At what biaxial strain in the (0001) plane does the maximum zone-centre phonon frequency without LO shift of SiC (wurtzite) reach 819.7 cm⁻¹, within 1.0 cm⁻¹? Calculations with PBE in SIESTA 5.4.2 are used to answer this. The available settings are limited to -0.75, 0, +0.75 and +1.5 %.

The first run, at 0 %, gives 827.4 cm⁻¹. This is too high, and one run does not show in which direction to go, so a second run is made at −0.75 %. It gives 832.7 cm⁻¹.

The last two runs, joined by a straight line, point to about +1.09 %. At +0.75 %, the nearest available setting, the result is 820.2 cm⁻¹. The result lies within the tolerance, so the search stops here.